Runs with PBEsol in VASP 6.6.1 are to find the thickness of a film with (11-20) faces at which the band gap of Ga2AsN (P3m1) is 0.77 eV, within 0.01 eV. Settings other than 3.6, 5.4, 7.2 and 9 Å cannot be run.

Run 1, at 7.2 Å, gives 0.75 eV. Below target, direction unknown. Second run at 5.4 Å: 0.77 eV. The target of 0.77 eV is met within tolerance, so the search stops here.